Goal: a c-axis Drude plasma energy of 7.139 eV for MgB2 (P6/mmm), within 0.020 eV, by tuning the pressure. Calculations: PBE in GPAW 26.7.0. My runs have to be done at one of 0, 3, 6 and 9 GPa.

I started at 6 GPa and got 7.032 eV. That is too low, and one run does not tell me which way to go, so I made a second run at 3 GPa. It gives 6.918 eV. The linear estimate from the last two runs is about 8.8 GPa. I used 9 GPa, the closest setting, and got 7.141 eV. That matches 7.139 eV within tolerance. Done.